# Exercise: the strain along [001] under uniaxial stress that gives SiO2 (P4_2/mnm) a chosen minimum direct gap

Exercise: at which strain along [001] under uniaxial stress does the minimum direct gap of SiO2 (P4_2/mnm) reach 6.87 eV, within 0.02 eV? Calculations with HSE06@PBE in GPAW answer this. The geometries come from an earlier relaxation with another method, PBE. The available settings are limited to -1, 0, +1 and +2 %.

A first run at 0 % yields 7.16 eV.

The value is above the target, but one point gives no direction. A second run at +1 % gives 7.02 eV.

A straight line through the last two runs reaches the target at about +2.1 %. The nearest available setting is +2 %, which gives 6.88 eV.

This lies within the tolerance, so the search ends after three runs.